Screening crystals of space group P4mm for a given band gap

The task is to find, among 10 crystals of space group P4mm, a crystal whose band gap is 2.19 eV within 0.10 eV. Calculations with PBE in GPAW 26.7.0 treat one candidate after another. Before these calculations, the crystal structures had been relaxed with r2SCAN. Below, the mean atomic mass is listed for each candidate. These values are already known.

| candidate | mean atomic mass (u) |
|---|---|
| NbAlRhRu | 81.0 |
| ZrHfGe2O6 | 51.1 |
| ZrHfPb2O6 | 78.0 |
| TiCuRuW | 99.1 |
| MgHfO3 | 50.2 |
| ZnPbSe2 | 107.6 |
| TiCuRhW | 99.5 |
| MgZrO3 | 32.7 |
| ZnPbS2 | 84.2 |
| MgTiO3 | 24.0 |

The choice of candidate follows a pattern seen earlier for crystals of space group P4mm. Where the mean atomic mass is higher, the band gap is mostly smaller.

We begin with MgZrO3. Its band gap comes out as 2.41 eV.

The last value is too high. A higher mean atomic mass points to MgHfO3, at 50.2 u, which gives 2.19 eV.

That settles the search: this crystal is the one wanted.